At which biaxial strain in the (001) plane does the minimum direct gap of Mn4ZnCdO8 (F222) reach 0.676 eV, within 0.030 eV? We answer this with PBEsol calculations in VASP. Runs can be performed at -1.5, 0, +1.5 and +3 %, but not at any intermediate setting.

A first run at 0 % gives 0.860 eV.
The value is above the target. A second run at -1.5 % is needed to find the direction, and gives 1.020 eV.
The last two runs suggest, on a straight line, a setting of about +1.7 %. We use +1.5 % and get 0.684 eV.
This is within the tolerance, so the search ends here after three runs.